Calculations with PBEsol in GPAW are used to find the biaxial strain in the (11-20) plane at which Ti3NbCo8 (R3m) has a density of 8.55 g/cm³, within 0.03 g/cm³. The set of permitted settings is limited to -3, -1.5, 0, +1.5 and +3 %.

The initial run is made at 0 % and gives 8.23 g/cm³. It is known that stretching a crystal usually lowers its density. As the value so far is too low, -1.5 % is the appropriate next setting. It yields 8.39 g/cm³. The linear estimate from the last two runs is about -3.0 %. The run at -3 %, the closest available setting, gives 8.55 g/cm³. This value is close enough to the target, and the search stops here.